**Screening crystals with the wurtzite structure by band gap**

This search goes through 10 crystals with the wurtzite structure for a band gap of 4.205 eV, within 0.070 eV. PBEsol calculations in Elk treat one candidate at a time. The structures used here are r2SCAN relaxations.

For every candidate the mean atomic mass is known in advance:

```
candidate,mean atomic mass (u)
InN,64.4
AlN,20.5
InP,72.9
CdSe,95.7
HgSe,139.8
SiGe,50.4
GaAs,72.3
CdS,72.2
InSb,118.3
GaN,41.9
```

Among crystals with the wurtzite structure, a higher mean atomic mass has mostly gone with a smaller band gap in earlier results. The choice follows this trend.

For SiGe, the first candidate, the band gap comes out as 0.357 eV. Since the value is too low, AlN is tried next for its lower mean atomic mass of 20.5 u. It gives 4.163 eV. That matches 4.205 eV within the tolerance. The search stops after two runs.